Screening films that contain sulfur for a target electron affinity

Among 11 films that contain sulfur, one with an electron affinity of 3.9 eV (within 0.1 eV) is sought. Candidates are calculated one after the other with HSEsol in VASP 6.6.1. All structures were relaxed with r2SCAN before these calculations were carried out.

From earlier calculations, band gap is available for every candidate and is given in the table below.

```
candidate       crystal structure    film  band gap (eV)
InCdSbS(11-20)                R3m   6.6 Å            1.7
Ga2GeS(110)                 I-42d  15.8 Å            1.5
YbS(001)                rock salt   8.5 Å            3.0
Cu2GeS3(010)                   Cc  11.2 Å            1.5
Pb2TeS(11-20)                R-3m   6.7 Å            0.2
BaAg2SnS4(010)               I222   3.6 Å            3.1
GaCuS2(110)                 I-42d   7.5 Å            2.6
MgCdS2(11-20)                 R3m   4.1 Å            3.8
MgZn4S5(11-20)                R3m   5.8 Å            3.8
K2S(111)             antifluorite  12.9 Å            2.9
Pb5Se2S3(010)                Immm  12.2 Å            1.7
```

The choice was guided by a trend seen in earlier results for films that contain sulfur: a larger band gap mostly comes with a smaller electron affinity.

The first candidate is YbS(001), for which an electron affinity of 2.6 eV is obtained.

To bring the result up, Ga2GeS(110) was tried, having a smaller band gap of 1.5 eV. It gives 3.8 eV.

The search therefore stops here, since this is the crystal that was sought.